Be5CdTe6 (P31m): setting the maximum zone-centre vibration frequency by share of Be replaced by Mg

We look for the share of Be replaced by Mg that brings the maximum zone-centre vibration frequency of Be5CdTe6 (P31m) to 251.72 cm⁻¹ (tolerance 10.00 cm⁻¹), calculating with PBEsol in the unnamed plane-wave code. Settings available for runs: 0, 20, 60, 80 and 100 %. Intermediate values are not covered.

The search begins at 60 %, with a result of 441.38 cm⁻¹. The result lies above the target. To find the direction, a second run at 0 % follows, giving 489.30 cm⁻¹. The last step went the wrong way, so the next run is at 80 %, on the other side. It gives 420.15 cm⁻¹. The last step went the right way but not far enough, so the next run is at 100 %. It gives 257.67 cm⁻¹. With this result inside the tolerance, the search is complete.